Target band gap within crystals that contain oxygen

Target: a band gap of 2.852 eV within 0.200 eV, among 9 crystals that contain oxygen. Each candidate is calculated in turn with SCAN in VASP.

Candidates and their known mean atomic mass:

| candidate | structure | mean atomic mass (u) |
|---|---|---|
| Ba2CaMoO6 | Fm-3m | 50.7 |
| MgIn2O4 | spinel | 45.4 |
| Ba2HfTiO6 | Fm-3m | 59.7 |
| SrZr2PbO6 | P4/mmm | 57.3 |
| TiO2 | P4_2/nmc | 26.6 |
| Ag2PbO2 | C2/c | 91.0 |
| Si2SnPbO8 | Cmmm | 42.5 |
| LuYAl2O6 | R32 | 41.4 |
| B2O3 | Cmc2_1 | 13.9 |

For crystals that contain oxygen, earlier results link a higher mean atomic mass mostly to a smaller band gap. The choice of candidates follows this.

Starting with Ba2CaMoO6: band gap 2.465 eV.

Below the target, so a lower mean atomic mass is tried next. Si2SnPbO8, at 42.5 u, gives 1.383 eV.

Against the rule of thumb, the result for Si2SnPbO8 moved away from the target. Mean atomic mass alone does not decide it. Search continues. Since the target is undershot, the next candidate is TiO2, whose mean atomic mass is lower at 26.6 u, and it returns 2.825 eV.

Match found after three runs: this crystal meets 2.852 eV within tolerance.